**Searching films that contain cobalt for a wanted net spin moment per atom**

This search goes through 12 films that contain cobalt to find a net spin moment per atom of 0.81 μB, within 0.03 μB. We calculate the net spin moment per atom with RPBE in GPAW 26.7.0 for one crystal at a time. A relaxation with PBEsol precedes these calculations and supplies the structures.

The following table collects the density of states near the Fermi level of the candidates, as earlier calculations give it.

| candidate | crystal structure | film | DOS within 0.2 eV of the Fermi level (states/eV per atom) |
|---|---|---|---|
| AlFeCo2(110) | – | 8 Å, Fe at the surface | 0.85 |
| Co3Ru2(001) | – | 9 Å, Ru at the surface | 1.39 |
| AlCo3B2(010) | – | 11 Å, Al at the surface | 0.64 |
| ZnCo2Sn(110) | P4/mmm | 4.3 Å | 1.25 |
| CoCu(10-10) | NiAs type | 6.4 Å | 0.88 |
| Co6Ru(100) | C2/m | 3.9 Å | 1.57 |
| AlCo3Ag2(11-20) | – | 8 Å, Al at the surface | 0.72 |
| CoCu2(100) | C2/m | 6.1 Å | 0.99 |
| Co3Ag2Pd(11-20) | – | 8 Å, Pd at the surface | 1.06 |
| MnFeCo2B4(010) | – | 8 Å, Mn at the surface | 0.68 |
| AlCo3(111) | Cu3Au type | 4.1 Å | 1.08 |
| CoIr2(0001) | CdI2 type | 19.1 Å | 1.25 |

Earlier results for films that contain cobalt show that those with a higher density of states near the Fermi level mostly have a larger net spin moment per atom, and this guides the choice of the next candidate.

1. For AlCo3(111), the first candidate, the calculated net spin moment per atom is 1.09 μB.
2. Since the value is too high, we choose CoCu(10-10), with a lower density of states near the Fermi level of 0.88 states/eV per atom. The calculation gives 0.82 μB.

This value meets the target of 0.81 μB, so the search has found its crystal.